### Films with (110) faces screened for a given ionisation energy

Among 9 films with (110) faces, we looked for a crystal with an ionisation energy of 3.948 eV, within 0.100 eV. Each candidate was calculated separately with HSE06 in VASP 6.6.1. Structural relaxation had been carried out earlier with PBEsol, and the relaxed structures were used as given.

We started from the band gap of the candidates, which earlier calculations had already provided, as given below.

| candidate | crystal structure | film | band gap (eV) |
|---|---|---|---|
| Cs2WCl4F2(110) | – | 7 Å, F at the surface | 0.8 |
| Mg5Zn5Te6S4(110) | – | 11 Å, S at the surface | 2.4 |
| TiSiO4(110) | Imm2 | 14.6 Å | 2.0 |
| BeSe(110) | zinc blende | 9.1 Å | 3.0 |
| SrO(110) | rock salt | 7.2 Å | 2.8 |
| ScPdSb(110) | half-Heusler | 11.1 Å | 0.3 |
| AlN(110) | rock salt | 5.7 Å | 2.0 |
| Lu2Si2O7(110) | C2/m | 15.9 Å | 5.8 |
| GeS2(110) | I-42d | 5.9 Å | 3.1 |

Among films with (110) faces, earlier results indicated that the ionisation energy was mostly higher where the band gap was larger. The search was guided by this.

We started with AlN(110), which gave 5.415 eV. With the result too high, we chose ScPdSb(110), whose band gap of 0.3 eV was smaller. Its calculation gave 3.952 eV. This was the crystal we had been looking for, and the search ended there.